To find the biaxial strain in the (001) plane that brings the c-axis Drude plasma energy of Hf2Au (I4/mmm) to 3.10 eV (within 0.02 eV), a series of r2SCAN calculations was run in the unnamed code. Only the following settings can be checked: 0, +0.8, +1.6 and +2.4 %.

Run 1 was made at +2.4 % and gave 2.93 eV. Too low at the extreme setting means every candidate left lies on one side of it. The next run uses +1.6 % and returns 3.01 eV. From the last two points, a linear estimate places the target at about +0.70 %. The run at +0.8 %, the closest setting, returns 3.10 eV. The result meets the target (3.10 eV) within tolerance. Search complete.